Which of 10 crystals that contain lithium has a longitudinal speed of sound of 3.018 km/s, within 0.100 km/s? We calculate the longitudinal speed of sound one candidate at a time with PET-OMat-S in UPET. The candidates and their known mean atomic mass are as follows.

<table>
<tr><th>candidate</th><th>structure</th><th>mean atomic mass (u)</th></tr>
<tr><td>LiHg</td><td>CsCl type</td><td>103.8</td></tr>
<tr><td>Li2FeCoAs2</td><td>P-4m2</td><td>46.4</td></tr>
<tr><td>Li5BrCl4</td><td>R-3m</td><td>25.6</td></tr>
<tr><td>Li2FeO3</td><td>Cmc2_1</td><td>19.6</td></tr>
<tr><td>Li2GeTe3</td><td>Imm2</td><td>78.2</td></tr>
<tr><td>NaLiNb2O6</td><td>R3</td><td>31.2</td></tr>
<tr><td>Li18Si3Ge5</td><td>P3m1</td><td>22.0</td></tr>
<tr><td>Li2SeS</td><td>P6_3mc</td><td>31.2</td></tr>
<tr><td>Li5MgP</td><td>P4/mmm</td><td>12.9</td></tr>
<tr><td>NaLiIn2Se4</td><td>C222_1</td><td>71.9</td></tr>
</table>

In earlier results for crystals that contain lithium, candidates with a higher mean atomic mass were mostly those with a lower longitudinal speed of sound. This informs which one we try next.

We start with LiHg, which gives 2.597 km/s. Since the value falls short, we try Li2GeTe3, whose mean atomic mass is lower at 78.2 u. It gives 2.753 km/s. The value is too low, and NaLiIn2Se4, having a lower mean atomic mass of 71.9 u, is therefore examined. It gives 3.005 km/s. That matches the target of 3.018 km/s, so this is the crystal sought.